Which of 14 films that contain tin has a work function within 0.03 eV of 3.89 eV? Candidates are calculated one by one with PBEsol in the unnamed plane-wave code. The following values of the mean nearest-neighbour distance come from earlier calculations on the candidates.

```
candidate	crystal structure	film	mean nearest-neighbour distance (Å)
InSn(010)	C2/m	11.8 Å	3.1682
AuPdSn8(010)	C222	11.5 Å	2.7701
Ni3Ag2Sn2(010)	Cm	10.0 Å	2.4948
Fe4GeSn3(10-11)	–	8 Å, Ge at the surface	2.4853
AuSn(10-10)	NiAs type	18.8 Å	2.7947
WGeSn(100)	C2/m	4.3 Å	2.7327
Al2Sn(11-20)	P6_222	11.2 Å	2.8390
NiPdSn4(101)	P4/mmm	3.7 Å	2.6532
InCuAuSn(10-10)	–	7 Å, In at the surface	2.6235
SiGe3SnPb2C(010)	Amm2	16.6 Å	2.3525
ZrHfSn(10-10)	P-62m	20.0 Å	2.8872
CuAgSn(001)	I4/mmm	13.3 Å	2.6887
Si3Ge3Sn2C2(11-20)	R3m	5.6 Å	2.1442
La2Ni2Sn(100)	P4/mbm	11.2 Å	2.6698
```

The candidates are films that contain tin. For such films that contain tin, earlier results link a larger mean nearest-neighbour distance with a smaller work function in most cases. The choice relies on this link.

For the first candidate, Ni3Ag2Sn2(010), the work function comes out as 4.56 eV. The value exceeds the target, so the search moves to a larger mean nearest-neighbour distance. AuSn(10-10), at 2.7947 Å, gives 4.32 eV. Above target. Next is ZrHfSn(10-10), chosen for its larger mean nearest-neighbour distance (2.8872 Å), with the result 3.92 eV. With this result the target of 3.89 eV is met, and the search stops after three runs.